The task is to find the pressure that gives MoGe2 (I4/mmm) a volume per atom of 14.11 Å³, to within 0.20 Å³. The runs use PBE in the unnamed plane-wave code. Calculations are available only at the following settings: -2, -1, 0, 1.8, 4.2, 9, 18, 30, 45 and 60 GPa.

Starting at 0 GPa, the run gives 15.38 Å³. The value so far is too high. Since pressure lowers the volume per atom, the next run moves to 18 GPa, which gives 14.05 Å³. The result is close enough to the target of 14.11 Å³, and the search stops here.